For Pd2TeSe3 (Pc), the biaxial strain in the (001) plane that gives a density of states near the Fermi level of 0.41 states/eV per atom, within 0.01 states/eV per atom, is sought here with rev-vdW-DF2 in VASP 6.6.1. The accessible settings are limited to -4.5, -3, -1.5 and 0 %, and no intermediate values can be run.

At -3 %, the first run gives 0.51 states/eV per atom. The result lies above the target, but one run cannot tell which way to move. At -4.5 %, the second run gives 0.41 states/eV per atom. Here the result falls within the tolerance, which concludes the search.